For SiGeO4 (Cmmm), we look for the biaxial strain in the (001) plane at which the volume per atom comes to 8.544 Å³ within 0.030 Å³. All runs use rigid-ion Morse and are done in LAMMPS. Runs can be done at -3, -1.5, 0, +1.5 and +3 %, but not at any setting in between or beyond.

The first run, at 0 %, gives 8.868 Å³. Physics helps here: stretching a crystal usually gives it more volume. As the current value is too high, we move to −3 %. The result is 8.549 Å³. That falls close enough to 8.544 Å³, and the search is done.